The strain along [1-100] under uniaxial stress is to be found at which CsRbZrF6 (P-3m1) has a uniaxial stress of −0.26 GPa, within 0.05 GPa. Calculations are done with r2SCAN in VASP. No settings other than -1.5, -0.75, +0.75 and +1.5 % are available for runs.

At +0.75 %, the first result is 0.25 GPa. The value so far is too high. Since more stretching needs more tensile stress, −1.5 % was run next. It gave −0.50 GPa. The last two runs, joined by a straight line, point to about −0.78 %. At −0.75 %, the nearest available, −0.25 GPa is obtained. With this, the target of −0.26 GPa is matched within the tolerance. The search ends here.